## Finding a crystal with a chosen density among crystals of space group R3m

Task: among 14 crystals of space group R3m, find one with a density of 2.363 g/cm³, within 0.200 g/cm³. I compute one candidate at a time, using PBE in the unnamed code. I already have the mean atomic mass for each candidate. It is listed here:

| candidate | mean atomic mass (u) |
|---|---|
| Si2Ge | 43 |
| BAs2 | 54 |
| Cd3Hg2S5 | 90 |
| NaF | 21 |
| PbSe | 143 |
| GeSbTe3 | 115 |
| LuF4 | 50 |
| MgB5 | 13 |
| CdS | 72 |
| BiTe3 | 148 |
| TlSe2 | 121 |
| Mg5Te3 | 63 |
| Ga4BAs3 | 64 |
| Ti4C3 | 33 |

Previous results for crystals of space group R3m link mean atomic mass and density. Those with a higher mean atomic mass mostly have a higher density, and I choose on that basis. Starting with CdS: 4.598 g/cm³. That is above the target. Next is NaF, with a lower mean atomic mass of 21 u. Result: 2.433 g/cm³. That matches 2.363 g/cm³, so the search ends here.